### The Debye temperature of crystals of space group R-3m: a search for a target value

There are 11 crystals of space group R-3m to choose from. The aim is a Debye temperature of 667.78 K, within 20.00 K. Candidates are calculated one after the other with MACE-MPA-0 in MACE. Each candidate's mean nearest-neighbour distance is available from earlier calculations. These values appear in the table that follows.

```
candidate   mean nearest-neighbour distance (Å)
YScIn2N4                                   2.35
Hf2Ti2C3N                                  2.22
AlGa                                       2.89
LuYHg6                                     3.09
Sc5In2N7                                   2.27
Nb3Al                                      2.81
FeNi2Pt2                                   2.56
Zr3Hf2Se10                                 2.71
Al4InN5                                    2.08
Nb2BO                                      2.26
BaMgS2                                     2.85
```

Among crystals of space group R-3m, a larger mean nearest-neighbour distance mostly goes with a lower Debye temperature. We use this to guide the search. We begin with AlGa. The result is 245.25 K. Too low. We move to a smaller mean nearest-neighbour distance and select Nb2BO, with 2.26 Å. There the value is 486.59 K. The value is too low. A smaller mean nearest-neighbour distance is called for, so Al4InN5 comes next (2.08 Å). The result is 845.35 K. Drawing a straight line through the last two points, we expect the target at a mean nearest-neighbour distance of roughly 2.17 Å. We take Hf2Ti2C3N (2.22 Å), the nearest remaining. The result is 654.93 K. The search is complete after four runs. This is the crystal sought.